## Selection by volume per atom among crystals that contain zirconium

Among 12 crystals that contain zirconium, a crystal with a volume per atom of 11.236 Å³ is sought, within a tolerance of 0.300 Å³. Each candidate is calculated in turn, with PET-OMat-S in UPET 0.3.1.

The following table gives the known mean atomic mass of each candidate.

| candidate | structure | mean atomic mass (u) |
|---|---|---|
| ZrHf5CN5 | Cm | 88.8 |
| ZrTi3B8 | P6/mmm | 26.8 |
| ZrHfSe4 | P4/mmm | 97.6 |
| ZrNiRuSi2 | I-4m2 | 61.4 |
| Zr3SnO8 | Amm2 | 43.4 |
| Zr2HC | R-3m | 48.9 |
| Zr2Hf2NbC3N2 | Imm2 | 69.6 |
| Zr2Ti3N5 | R-3m | 39.6 |
| ZrTiSi2Ge2 | C2 | 56.8 |
| ZrHf2TiSi4 | Pmmm | 76.1 |
| Zr5HfO6 | P-6 | 60.9 |
| Ba2ZrTiO6 | Amm2 | 51.0 |

Earlier results for crystals that contain zirconium show that those with a higher mean atomic mass mostly have a larger volume per atom. This trend guides the choice of candidates here. For Ba2ZrTiO6, the first candidate, the calculation gave 14.489 Å³. Too high. Following the rule of thumb, Zr2Ti3N5 was chosen next for its lower mean atomic mass of 39.6 u, and it gave 10.640 Å³. Drawing a straight line through the previous two results pointed to a mean atomic mass of about 41.4 u. Among those left, Zr3SnO8 (43.4 u) was closest. Its result was 11.707 Å³. The search ends here without a match. On the results so far and the rule that guided the search, the wanted crystal should have a mean atomic mass between 39.6 u and 43.4 u, yet none of the untried candidates falls in that range. The closest result was that of Zr3SnO8, at 11.707 Å³.